### Volume per atom of Al3Ni2Cu3 (C2/m) as a function of biaxial strain in the (010) plane

At which biaxial strain in the (010) plane does the volume per atom of Al3Ni2Cu3 (C2/m) equal 12.60 Å³, within 0.04 Å³? PBEsol calculations in GPAW are used to answer this. Runs are available at -1.5, 0, +1.5 and +3 % and at no intermediate or further settings.

Starting at -1.5 %, the calculated value is 12.05 Å³.

Because stretching a crystal usually gives it more volume, a value that is too low indicates which side to search. The next setting was +1.5 %, and the result was 12.49 Å³.

The change was in the right direction but too small. Going further, to +3 %, gives 12.69 Å³.

No available setting meets the target. The neighbouring settings +1.5 % and +3 % give results on either side of 12.60 Å³, both outside the tolerance. +3 % comes closest with 12.69 Å³, and linear interpolation places the target at about +2.3 %.